We wish to know the biaxial strain in the (0001) plane at which the strain normal to the plane of Mg2ZnO3 (P-6m2) comes to -0.39 %, give or take 0.08 %. Calculations with PET-OMAD-S, carried out in UPET 0.3.1, will settle the question. Runs are available at -1, -0.5, +0.5 and +1 % only, so the answer must be sought among these settings.

Starting at +1 %, the result is -0.75 %. Our value is too low at this stage. Since a crystal that is stretched in a plane usually gets thinner across it, the next setting to try is -0.5 %, and it gives 0.41 %. A straight line through the last two runs reaches the target at about +0.53 %. The nearest available setting is +0.5 %, which gives -0.38 %. We are within the tolerance, so the search is complete.

All of the calculations discussed so far are summarised below, in the order in which they were made.

| strain (%) | normal strain (%) |
|---|---|
| 1 | -0.75 |
| -0.5 | 0.41 |
| 0.5 | -0.38 |